We determine the thickness of a film with (10-10) faces at which ZnO (wurtzite) attains a minimum direct gap of 1.048 eV to within 0.030 eV, using PBE in CP2K. No setting other than 5.7, 8.5, 11.4 and 14.2 Å can be sampled.

Starting from 11.4 Å, the calculation gives 0.925 eV.
The value is too low. To learn which way to move, a second run at 5.7 Å is made, giving 1.339 eV.
As the target falls between the values at 5.7 Å and 11.4 Å, we try 8.5 Å, which gives 1.046 eV.
The result is close enough to the target of 1.048 eV, so no further runs are needed.